# Searching crystals of two elements for a chosen volume per atom

Among 11 crystals of two elements, we want one with a volume per atom of 14.61 Å³, give or take 0.50 Å³. The calculations use LDA in VASP and treat one candidate per run. For every candidate, the mean atomic mass is known beforehand and given below.

| candidate | structure | mean atomic mass (u) |
|---|---|---|
| PbS | P6_3mc | 119.6 |
| Ag2Br | P6/mmm | 98.5 |
| MgRe3 | Fm-3m | 145.7 |
| AlNi | CsCl type | 42.8 |
| SrAg5 | P6/mmm | 104.5 |
| Li5Pb3 | Fmmm | 82.0 |
| LaN | CsCl type | 76.5 |
| GaO | P6_3/mmc | 42.9 |
| AgI | wurtzite | 117.4 |
| HgS | P3_221 | 116.3 |
| CuCl | zinc blende | 49.5 |

For crystals of two elements, earlier results suggest that the volume per atom is mostly larger when the mean atomic mass is higher. The choice of candidates follows this trend.

The first candidate is Ag2Br, and its volume per atom comes out as 19.74 Å³.

That is too high, so the next candidate has a lower mean atomic mass: LaN, with 76.5 u. It gives 14.87 Å³.

Its result is within the tolerance, so the search stops here with this crystal as the answer.